For Cd8Te6SeS (Pmm2), we seek the biaxial strain in the (100) plane giving a density of 5.680 g/cm³, with a tolerance of 0.006 g/cm³, from PET-OMAD-S calculations carried out in UPET 0.3.1. Calculations are available only at -1, -0.5, 0, +0.5 and +1 %.

A first run at 0 % returns 5.741 g/cm³.

The value so far is too high. Since stretching a crystal usually lowers its density, the next run used +1 %, which gave 5.680 g/cm³.

With this, the search for 5.680 g/cm³ is complete after two runs.